Selection by refractive index from crystals of space group P6_3mc

For 13 crystals of space group P6_3mc I look for a refractive index of 2.430, allowing 0.040. The refractive index is calculated in VASP with PBE, one candidate after another. The following table collects the minimum direct gaps of the candidates, taken from earlier calculations.

```
candidate  minimum direct gap (eV)
ScGa2N3                      2.083
MgS                          3.365
Si2GeC3                      3.229
ZnS                          2.045
MgO                          3.464
CdHBrO                       1.600
MgZnSe2                      1.555
CdHClO                       2.471
HfGeO4                       4.486
AsH4F                        4.909
CdHSCl                       2.473
PH4F                         5.665
CaHClO                       5.277
```

I choose candidates with the help of earlier results for crystals of space group P6_3mc: in these, the minimum direct gap and the refractive index mostly move in opposite directions, so a larger minimum direct gap points to a lower refractive index.

1. Beginning with MgS, I get 2.005.
2. The result stays under the target, so the next candidate should have a smaller minimum direct gap. For ZnS, with 2.045 eV, I get 2.426.

The search is complete after two runs, since this is the crystal sought.